For ZrHfN2 (P4/mmm), we search for the pressure that gives a mean nearest-neighbour distance of 2.2689 Å, within 0.0010 Å, using RPBE as implemented in Quantum ESPRESSO. We compute this quantity only at 0, 3, 6 and 9 GPa.

The first run, at 3 GPa, gives 2.2849 Å.
The value so far is too high. Since pressure usually brings the atoms closer together, the next run uses 6 GPa, which gives 2.2763 Å.
The straight line through the two most recent points crosses the target at roughly 8.6 GPa. Running at 9 GPa, as close as the settings allow, gives 2.2682 Å.
This run satisfies the tolerance and completes the search.